Which biaxial strain in the (001) plane gives ZnNi (P4/mmm) a Fermi velocity of 7.17 ×10⁵ m/s? The tolerance is 0.04 ×10⁵ m/s. Runs with PBE in FLEUR MaX-R8.1 settle this. Only the settings 0, +1, +2 and +3 % are available for runs.

Run one is at +3 %. It gives 5.97 ×10⁵ m/s. The opening run used the extreme setting at one end. Its value lay below the target. The remaining candidates all lie on one side of it. Of these, +2 % comes next. It yields 6.64 ×10⁵ m/s. The last two runs define a straight line. It meets the target at about +1.2 %. At +1 %, the nearest setting, the value is 7.11 ×10⁵ m/s.

The trend is right but incomplete. The run at 0 %, further along, gives 7.20 ×10⁵ m/s. This value counts as a match for the target of 7.17 ×10⁵ m/s. The search ends here. Interpolation between the runs puts exactly 7.17 ×10⁵ m/s at about +0.33 %.